**Pressure needed to reach a target volume per atom in RhO2 (rutile)**

The task is to find the pressure at which RhO2 (rutile) has a volume per atom of 10.483 Å³, to within 0.010 Å³. The calculations use PBE in VASP. Calculations are available only at the following settings: 0, 1.5, 3 and 6 GPa.

The first run, at 0 GPa, gives 10.610 Å³. Because pressure lowers the volume per atom, a result that is too high tells us which side to search on. The next run uses 3 GPa and gives 10.479 Å³. This is within the tolerance, so the search ends here.